### Selection of crystals of two elements by elastic constant C11

Among 9 crystals of two elements, one with an elastic constant C11 of 81 GPa, within 9 GPa, was sought. Each candidate was calculated in turn with r2SCAN+SOC in VASP.

For each candidate, the mean nearest-neighbour distance from earlier calculations is given here.

| candidate | mean nearest-neighbour distance (Å) |
|---|---|
| YF3 (ReO3 type) | 2.18 |
| InN (rock salt) | 2.33 |
| InF3 (ReO3 type) | 2.07 |
| ScAl3 (Cu3Au type) | 2.89 |
| TaAs (I4_1md) | 2.61 |
| TlCl (rock salt) | 3.21 |
| AlF3 (ReO3 type) | 1.80 |
| YPt3 (Cu3Au type) | 2.90 |
| ScF3 (ReO3 type) | 2.02 |

Earlier results for crystals of two elements showed that those with a larger mean nearest-neighbour distance mostly had a lower elastic constant C11. This guided the choice of candidates. The search began with InN, whose elastic constant C11 came out as 300 GPa. Being too high, this pointed to a crystal with a larger mean nearest-neighbour distance. The choice was TlCl, with 3.21 Å, and it gave 48 GPa. This was too low, so a crystal with a smaller mean nearest-neighbour distance came next: YPt3, with a mean nearest-neighbour distance of 2.90 Å. It gave 266 GPa. No crystal was found. Over three runs, the computed values, together with the search rule, narrowed the expected mean nearest-neighbour distance to the range from 2.90 Å to 3.21 Å. No untried candidate lay in this range. The closest computed value was 48 GPa, for TlCl.